I search 12 crystals of space group C2/m for a volume per atom of 18.2 Å³ ± 0.4 Å³, calculating one candidate after another with PBE+U in VASP.

Each candidate's mean atomic mass is known in advance. The table gives it.

```json
[
  {"candidate": "Zr2CoCu2F14", "mean atomic mass (u)": 33},
  {"candidate": "Cs2CoSe2O6", "mean atomic mass (u)": 53},
  {"candidate": "Li3Ti4Cr2O13", "mean atomic mass (u)": 24},
  {"candidate": "Li3Mn2IrO6", "mean atomic mass (u)": 35},
  {"candidate": "Li2Cr2TeO6", "mean atomic mass (u)": 31},
  {"candidate": "GdIn6Au6", "mean atomic mass (u)": 156},
  {"candidate": "Y5V2O12", "mean atomic mass (u)": 39},
  {"candidate": "Ti2Mn2O7", "mean atomic mass (u)": 29},
  {"candidate": "Li6V2O7", "mean atomic mass (u)": 17},
  {"candidate": "Rb2V6O13", "mean atomic mass (u)": 33},
  {"candidate": "V4PbO8", "mean atomic mass (u)": 41},
  {"candidate": "Li5MnCo4O10", "mean atomic mass (u)": 24}
]
```

For crystals of space group C2/m, earlier results show mean atomic mass and volume per atom mostly rising together: a higher mean atomic mass usually means a larger volume per atom. I pick candidates accordingly.

1. The first candidate is Zr2CoCu2F14, and its volume per atom comes out as 14.1 Å³.
2. Below the target, so the next candidate should have a higher mean atomic mass. Cs2CoSe2O6, at 53 u, gives 18.4 Å³.

The result is close enough to 18.2 Å³. I take this crystal as the answer.